We search 11 crystals of space group R3 for a minimum direct gap of 1.12 eV, within 0.09 eV, calculating one candidate at a time with vdW-DF-cx in SIESTA 5.4.2. The table below gives the known mean atomic mass of every candidate.

```json
[
  {"candidate": "In6AsP5", "mean atomic mass (u)": 76.56},
  {"candidate": "Li2WSnO6", "mean atomic mass (u)": 41.24},
  {"candidate": "Sc2I3Br3", "mean atomic mass (u)": 88.79},
  {"candidate": "Ag3SBr", "mean atomic mass (u)": 87.11},
  {"candidate": "Sc2GaInS6", "mean atomic mass (u)": 46.68},
  {"candidate": "GaAsP2S6", "mean atomic mass (u)": 39.90},
  {"candidate": "Li2ZrWO6", "mean atomic mass (u)": 38.49},
  {"candidate": "GaIn3O6", "mean atomic mass (u)": 51.02},
  {"candidate": "Li2HfWO6", "mean atomic mass (u)": 47.22},
  {"candidate": "Ga6AsP5", "mean atomic mass (u)": 54.01},
  {"candidate": "GaAsP2Se6", "mean atomic mass (u)": 68.04}
]
```

The choice is guided by earlier results for crystals of space group R3, in which a higher mean atomic mass mostly coincides with a smaller minimum direct gap. For the first candidate, Li2WSnO6, the minimum direct gap comes out as 2.69 eV. The value is too high, so we turn to GaAsP2Se6, whose mean atomic mass is higher at 68.04 u. Its result is 0.77 eV. This is too low, so a crystal with a lower mean atomic mass is next: Ga6AsP5, with a mean atomic mass of 54.01 u. It gives 1.18 eV. This result lies within the tolerance, so this crystal is the one looked for.